# Tuning the mean nearest-neighbour distance of SiC (P6_3mc) by share of C replaced by Ge

Question: at which share of C replaced by Ge does the mean nearest-neighbour distance of SiC (P6_3mc) come to 2.4078 Å, within 0.0300 Å? I answer it with r2SCAN calculations in the unnamed code. I can only run the calculation at 0, 25, 50, 75 and 100 %.

I begin with 25 % and get 1.9467 Å. The value is too low, and one run gives no direction. Second run at 50 %: 2.0417 Å. Still short of the target. I move further, to 100 %: 2.3971 Å. That meets the target of 2.4078 Å, and I end the search.